**Screening crystals of four elements for effective electron mass**

To find which of 14 crystals of four elements has an effective electron mass of 0.690 mₑ within 0.020 mₑ, candidates are calculated singly with PBE+D3 in GPAW. Geometries were taken from a prior relaxation with PBE.

Earlier calculations provide the minimum direct gap of all candidates. They are listed here.

```
candidate     structure  minimum direct gap (eV)
KNaTe2H2             Pm                    2.168
AlGa2InO6            R3                    2.568
Al2Ga3InN6         P3m1                    1.068
Ca2Zn2SeS3         P3m1                    1.572
Zn2Be2SeS3         P3m1                    2.029
MgZnCdTe3          P3m1                    0.903
RbKIBr           P4/mmm                    3.880
BaSnP2O8           C2/m                    3.802
ZnCd2TeSe2         P3m1                    0.526
GaCuSeS              Cc                    0.359
Zn2Cd4Te3Se3         Cm                    0.467
ZnGa4CdO8          C2/m                    0.733
CsLuS2O8           C2/m                    5.657
Cs2CdAu4S4         Ibam                    2.139
```

The choice among crystals of four elements is guided by earlier results. Within crystals of four elements, a larger minimum direct gap mostly comes with a larger effective electron mass.

First, Cs2CdAu4S4 is calculated: 0.479 mₑ. Too low, so the search moves to a larger minimum direct gap. BaSnP2O8, with 3.802 eV, gives 0.691 mₑ. This is the crystal sought. The search took two runs.